A value of the biaxial strain in the (0001) plane is sought for which WMo3S8 (P-6m2) has a volume per atom of 18.305 Å³, within 0.030 Å³. The volume per atom is calculated with rVV10 using the unnamed plane-wave code. The available settings are restricted to -2.4, -1.6, -0.8 and 0 %.

The search is begun at 0 %, where 18.554 Å³ is found.

So far the value is too high. It is known that stretching a crystal usually gives it more volume, and the search is therefore moved to -1.6 %, where 18.096 Å³ results.

From a straight line through the two latest points, the target is expected at about -0.87 %. A run at -0.8 %, the nearest possible setting, gives 18.324 Å³.

With this result inside the tolerance, the search is complete after three runs.